### Crystals that contain selenium screened by formation energy

Target: a formation energy of -0.66 eV/atom ± 0.03 eV/atom. Candidates: 10 crystals that contain selenium. Method: PBE+D3(BJ), GPAW 26.7.0, one candidate per run. Earlier calculations give the following values of volume per atom for the candidates.

\begin{tabular}{lr}
\hline
candidate & volume per atom (Å³) \\
\hline
Mo4TeSe3S4 (P3m1) & 18.896 \\
Re2Te2SeS (P3m1) & 20.289 \\
ReTeSe (P-3m1) & 21.167 \\
Sn5Se3S7 (P3m1) & 23.323 \\
TiW2MoSe8 (Pmm2) & 19.994 \\
GeSe2 (P4\_2/nmc) & 25.079 \\
Bi2TeSe2 (C2/m) & 29.910 \\
W3MoSe8 (P6\_3/mmc) & 19.780 \\
Ti2VSe4S2 (P3m1) & 19.112 \\
Bi4Se3S3 (C2/m) & 26.917 \\
\hline
\end{tabular}

The choice is guided by earlier results for crystals that contain selenium: in most of them, a larger volume per atom is accompanied by a higher formation energy.

The calculation of GeSe2, as first candidate, yields -0.21 eV/atom. This is too high, so a crystal with a smaller volume per atom is taken next: Re2Te2SeS, with 20.289 Å³. It gives -0.03 eV/atom. Deviation from the rule for Re2Te2SeS: result further from target. The volume per atom is not all that counts. Search continued. Since the value lies above the target, Mo4TeSe3S4 is chosen for its smaller volume per atom of 18.896 Å³. Its result is -0.77 eV/atom. The last two results, taken on a straight line, point to a volume per atom of about 19.103 Å³. The next candidate is therefore Ti2VSe4S2 (19.112 Å³), giving -1.07 eV/atom. For Ti2VSe4S2 the value moved in the wrong direction. The volume per atom is thus not the only factor, and further candidates are calculated. Since the value lies below the target, TiW2MoSe8 is chosen for its larger volume per atom of 19.994 Å³. Its result is -0.67 eV/atom. The result matches the target of -0.66 eV/atom, so this crystal is the one looked for, found after five runs.